**Choosing the strain along [0001] under uniaxial stress for a target band gap in La2O3 (P-3m1)**

Our goal here: a band gap of 5.818 eV for La2O3 (P-3m1), within 0.008 eV, by choosing the right strain along [0001] under uniaxial stress. All runs are done with HSE06@PBE in GPAW. The crystal structures had been relaxed with PBE before these calculations. Runs can only be done at the following settings: -2, -1, 0, +1 and +2 %.

The first setting is -1 %, which gives 5.742 eV. Too low so far. To see which way the value moves, we try +1 % and get 5.818 eV. The result lies within the tolerance, which completes the search.